# Finding the thickness of a film with (10-10) faces that gives TaAl (R-3m) the wanted mean nearest-neighbour distance

I wanted to find the thickness of a film with (10-10) faces at which TaAl (R-3m) had a mean nearest-neighbour distance of 2.6990 Å, to within 0.0040 Å, and ran PBE calculations in VASP to find it. The set of settings open to calculation was 4.2, 5.1, 5.9 and 6.8 Å, and nothing else.

The first run, at 5.9 Å, gave 2.7431 Å. Too high, and one point was not enough to know the direction. A second run at 5.1 Å gave 2.7226 Å.

Right direction, not far enough. The next run, further along at 4.2 Å, gave 2.6996 Å. With that run inside the tolerance, the search was complete after three runs.